### A scan over the biaxial strain in the (001) plane to reach a wanted density for La2YAl3O9 (Cmmm)

Our aim is a density of 5.988 g/cm³ for La2YAl3O9 (Cmmm), within 0.010 g/cm³. The setting to vary is the biaxial strain in the (001) plane, and each run is a PBE calculation in VASP. Runs can be done at 0, +1, +2 and +3 %, but not at any setting in between or beyond.

The search begins at 0 %, with a result of 6.069 g/cm³. So far the value is too high. Since stretching a crystal usually lowers its density, the next setting to try is +2 %, which gives 5.916 g/cm³. A linear estimate from the last two runs points to about +1.1 %. We use +1 %, the nearest setting we can run, and obtain 5.992 g/cm³. That falls close enough to 5.988 g/cm³, and the search is done.